The question here is which of 13 films with (11-20) faces has an ionisation energy of 5.6 eV, within 0.1 eV. The ionisation energy is calculated for one candidate at a time with WC in GPAW. These calculations start from structures relaxed in a preceding step with PBEsol. The table below lists the band gap of each candidate, as known from earlier calculations.

| candidate | crystal structure | film | band gap (eV) |
|---|---|---|---|
| SrAl2Si2(11-20) | P-3m1 | 8.4 Å | 0.4 |
| Zn2TeS(11-20) | R3m | 6.1 Å | 1.8 |
| SiC2(11-20) | P-3m1 | 4.4 Å | 0.2 |
| Ga4SbAsN2(11-20) | – | 7 Å, Sb at the surface | 0.6 |
| GaAlN2(11-20) | R3m | 9.4 Å | 2.1 |
| BiSb(11-20) | R3m | 6.7 Å | 0.2 |
| AlGaO3(11-20) | R3c | 9.8 Å | 2.3 |
| SnPbTe2(11-20) | R-3m | 4.5 Å | 0.9 |
| BaCaS2(11-20) | R-3m | 8.5 Å | 2.1 |
| Li3AgPCl(11-20) | R3m | 7.1 Å | 1.8 |
| Al2SbP(11-20) | R3m | 4.1 Å | 1.9 |
| Y6Sc3Al3Se4O14(11-20) | – | 8 Å, Se at the surface | 2.5 |
| MgZnTe2(11-20) | P3m1 | 8.8 Å | 2.3 |

In earlier results for films with (11-20) faces, crystals whose band gap is larger mostly have an ionisation energy that is higher, which serves as a guide for the selection. Beginning with BiSb(11-20), the workflow obtains an ionisation energy of 4.5 eV. With the last result too low, SnPbTe2(11-20) is chosen next for its larger band gap of 0.9 eV. Its calculation gives 4.5 eV. This is too low, so the next candidate should have a larger band gap. The choice is Zn2TeS(11-20), whose band gap is 1.8 eV, and it gives 5.5 eV. This crystal satisfies the target within the tolerance, which ends the search after three runs.